Using PET-OMAD-S in UPET 0.3.1, we search 11 crystals that contain osmium for one with a Grüneisen parameter of 1.95, allowing a deviation of 0.04. Candidates are calculated one at a time.

The table below collects the bulk modulus of the candidates, taken from earlier calculations.

```
candidate         bulk modulus (GPa)
Ru3OsSi4 (Im-3m)                 258
ZrTi2Os3 (P-3m1)                 223
Ti3Ru2Os (P-3m1)                 215
OsSi (CsCl type)                 286
Al4CoOs3 (Im-3m)                 223
RuOsSi2 (P4/mmm)                 266
Ti3RuOs2 (P-3m1)                 224
OsAs2 (Pnnm)                     161
Al4RuOs (Cmmm)                   175
Al8Ru3Os (Immm)                  171
OsP4 (P2_1/c)                    162
```

In earlier results for crystals that contain osmium, the bulk modulus and the Grüneisen parameter mostly rise together, so a higher bulk modulus points to a larger Grüneisen parameter. This guides the choice. We begin with OsAs2. Its Grüneisen parameter comes out as 1.55. That is too low. Moving to a higher bulk modulus, we take Ti3Ru2Os, whose bulk modulus is 215 GPa. Its result is 1.79. Drawing a straight line through the previous two points, the target should be near a bulk modulus of 251 GPa. The nearest remaining candidate is Ru3OsSi4, at 258 GPa, which gives 2.43. From a linear estimate, a bulk modulus of about 226 GPa should hit the target. Of the remaining crystals, Ti3RuOs2 is closest at 224 GPa, and its result is 1.83. After four runs, the search ends without a match. From the results so far and the rule that guided the search, the crystal we are looking for should have a bulk modulus between 224 GPa and 258 GPa. However, none of the untried candidates falls in that range. The closest result was that of Ti3RuOs2, at 1.83.